## Screening crystals that contain germanium for a target bulk modulus

The question is which of 9 crystals that contain germanium has a bulk modulus of 55.2 GPa, within 6.0 GPa. The bulk modulus is calculated with PBEsol in VASP, one candidate after the other. The following table gives the known mean nearest-neighbour distance of the candidates. All values are from earlier calculations.

```
candidate  structure  mean nearest-neighbour distance (Å)
HfGe2SnO8      I-4m2                                 1.81
GeSnO4        I4_1/a                                 1.84
SiGe6O8        F-43m                                 1.83
PdGeO2        P4/mmm                                 2.13
Si3GeO8         Cmmm                                 1.78
Mg2GeO4        I-42d                                 1.82
GePb2C         P-4m2                                 2.45
GeSn2C          Pmm2                                 2.23
CsGeBr3          R3m                                 2.88
```

Among crystals that contain germanium, a larger mean nearest-neighbour distance mostly goes with a lower bulk modulus. Earlier results show this, and the search uses it. We start with Mg2GeO4. It gives 72.7 GPa. Above the target, so we move to a larger mean nearest-neighbour distance. GeSnO4 has 1.84 Å and gives 190.3 GPa. The result for GeSnO4 moved away from the target, against the rule of thumb. So mean nearest-neighbour distance is not all that counts. The search goes on. To bring the value down toward the target, we try a larger mean nearest-neighbour distance. GePb2C, at 2.45 Å, gives 56.8 GPa. This crystal is the match. The search took three runs.